Target: a band gap of 0.712 eV, within 0.100 eV. Candidates: 11 crystals of four elements. Each is calculated in turn with revPBE in GPAW. Atomic positions and cells were first relaxed with PBEsol. Each candidate's mean atomic mass, known beforehand, is given below.

```
candidate	structure	mean atomic mass (u)
Al2In4SbP5	Pm	66
TaW2Mo2C5	P3m1	80
Ca2ZrHfO6	P4/mmm	45
AlGa2AsN2	P3m1	45
La2AlFeO6	C2/m	46
InBAsN	P3m1	54
HfWCN	P4/mmm	97
Sc3AlIn2N6	P3m1	40
Ti2Ni2SiSn	Pmn2_1	60
MgCd2AsP	P3m1	71
Ge2SeSO6	Pm	35
```

Earlier results for crystals of four elements show that those with a higher mean atomic mass mostly have a smaller band gap. This guides the choice of candidate.

For Ti2Ni2SiSn, the first candidate, the band gap comes out as 0.000 eV.

That is too low, so the next candidate has a lower mean atomic mass: La2AlFeO6, at 46 u. It gives 0.565 eV.

By a straight line through the two latest results, the target lies near a mean atomic mass of 42 u. Sc3AlIn2N6, at 40 u, is nearest and gives 0.732 eV.

This is the crystal that was looked for, so the search ends.